Calculations with r2SCAN in GPAW are made for one candidate at a time, to find which of 10 crystals that contain titanium has an elastic constant C12 of 154.27 GPa within 6.00 GPa. The formation energy of each candidate is known from earlier calculations and is listed below.

```
candidate,structure,formation energy (eV/atom)
HfTiCl6,Fm-3m,-1.871
BaTiS3,cubic perovskite,-1.910
TiC,rock salt,-1.025
TiAl,P4/mmm,-0.454
BaTiSe3,cubic perovskite,-1.661
TiNiGe,half-Heusler,-0.756
TiC,zinc blende,-0.361
TiH2,I4/mmm,-0.544
TiNi3,Cu3Au type,-0.451
HfTiBr6,Fm-3m,-1.470
```

Earlier results for crystals that contain titanium show that a higher formation energy mostly goes with a higher elastic constant C12. This is used to guide the choice. The first candidate is BaTiSe3, for which an elastic constant C12 of 49.19 GPa is obtained. Too low a value is obtained, so the search moves to a higher formation energy. For TiH2, with -0.544 eV/atom, the result is 117.04 GPa. The value lies below the target. The next candidate, TiC (zinc blende), has a higher formation energy (-0.361 eV/atom) and yields 156.38 GPa. This crystal matches the target of 154.27 GPa, and the search is stopped.